Log: screening crystals of space group I4/mmm by formation energy

I want to find which of 13 crystals of space group I4/mmm has a formation energy of −1.3416 eV/atom, within 0.0900 eV/atom. I calculate the formation energy for one candidate at a time with TM in VASP 6.6.1.

For each candidate I already have the mean atomic mass:

\begin{tabular}{lr}
\hline
candidate & mean atomic mass (u) \\
\hline
Pd2Mo & 102.93 \\
Nb2W & 123.22 \\
CaAg2Ge2 & 80.22 \\
CaNi2Ge2 & 60.54 \\
CaCo2Ge2 & 60.64 \\
Sr3Ga2S6 & 54.06 \\
V2W & 95.24 \\
TaPd2 & 131.26 \\
NbPd2 & 101.92 \\
CaCu2Ge2 & 62.49 \\
Sr3Ga2O6 & 45.30 \\
V2In & 72.23 \\
Hf2N2O & 80.20 \\
\hline
\end{tabular}

From what I have seen before for crystals of space group I4/mmm, the mean atomic mass and the formation energy tend to rise together. I pick candidates on that basis. The first candidate is CaAg2Ge2, and its formation energy comes out as −0.3201 eV/atom. To bring the value down I chose Sr3Ga2O6, whose mean atomic mass of 45.30 u is lower. Its result is −2.5341 eV/atom. By a straight line through the last two points, the target lies at a mean atomic mass of about 64.11 u. Of the candidates left, CaCu2Ge2 is closest with 62.49 u. It gives −0.4048 eV/atom. The linear estimate from the last two results is a mean atomic mass of about 54.93 u. The closest remaining candidate is Sr3Ga2S6, at 54.06 u, which gives −1.4868 eV/atom. The last two results point, along a straight line, to a mean atomic mass near 55.19 u. I ran CaNi2Ge2, whose mean atomic mass is 60.54 u, and got −0.5656 eV/atom. Stopping the search. By the guiding rule and what I have computed, the mean atomic mass of the crystal I am after should sit between 54.06 u and 60.54 u. None of the remaining candidates lies there. Closest so far: Sr3Ga2S6, at −1.4868 eV/atom.